The following question is considered: at which biaxial strain in the (0001) plane is a volume per atom of 12.072 Å³ obtained for PtO2 (CdI2 type), within 0.020 Å³? It is answered by calculations with PBE+D3(BJ) in VASP 6.6.1. The settings open to calculation are restricted to 0, +1.2, +2.4 and +3.6 %.

The search is begun at +3.6 %, where 12.179 Å³ is obtained. The value obtained so far is too high. Since stretching a crystal usually gives it more volume, the next run is made at +1.2 %, which gives 11.956 Å³. A linear estimate from the last two runs places the target at about +2.4 %. The run is therefore made at +2.4 %, the nearest available setting, and yields 12.068 Å³. With this result the target of 12.072 Å³ is reached within the tolerance, and the search is ended.